Task: find the biaxial strain in the (0001) plane at which the volume per atom of Zr3Hf2O10 (R-3m) reaches 10.978 Å³, within 0.010 Å³. Each trial is a PBEsol calculation in VASP 6.6.1. Runs can only be set up at the following settings: 0, +1, +2 and +3 %.

The first run, at 0 %, gives 10.722 Å³. So far the result is too low, and it is known that stretching a crystal usually gives it more volume. The search therefore continues with +1 % and obtains 10.807 Å³.

The last two runs, joined by a straight line, point to about +3.0 %. At +3 %, the nearest setting available, the result is 10.984 Å³. Since this is within the tolerance, no further runs are needed. In total the search took three runs.